### Tuning the band gap of MgSe (rock salt) by biaxial strain in the plane normal to [001]

The task is to find the biaxial strain in the plane normal to [001] at which MgSe (rock salt) has a band gap of 2.28 eV, within 0.01 eV. The runs use r2SCAN in the unnamed code. Runs can be made only at 0, +0.5, +1, +1.5, +2, +2.5 and +3 %. Settings in between cannot be run.

The first run is at 0 %. It gives 2.48 eV. A value that is too high at an end setting leaves one direction open. The search takes that direction. +1.5 % gives 2.33 eV. The last two runs define a straight line. It hits the target near +2.00 %. The run at +2 %, the nearest setting, gives 2.29 eV. That meets the tolerance, and the search stops after three runs.